Among 13 crystals of space group P-6m2, I looked for one with a density of 2.24 g/cm³ (within 0.30 g/cm³), calculating candidates one by one with PBE in VASP 6.6.1. For guidance, the table gives the known mean atomic mass of every candidate.

| candidate | mean atomic mass (u) |
|---|---|
| YPtS2 | 87.0 |
| Si4P | 28.7 |
| In2Te2O | 100.2 |
| MgCd2S3 | 57.6 |
| ZnSn4N | 92.4 |
| Cu3Mo | 71.6 |
| ScTa3F | 121.4 |
| As5S | 67.8 |
| Sc3B2Br3 | 49.5 |
| Mg5O | 22.9 |
| GaSnAs | 87.8 |
| Hf3Br | 153.8 |
| AlH6 | 4.7 |

Among crystals of space group P-6m2, a higher mean atomic mass has generally gone together with a higher density in earlier results. The selection here is guided accordingly.

The first candidate is ScTa3F, with a calculated density of 9.73 g/cm³. That is too high, so the next candidate should have a lower mean atomic mass: Mg5O, at 22.9 u. It gave 2.08 g/cm³. With this result, the crystal sought has been found, after two runs.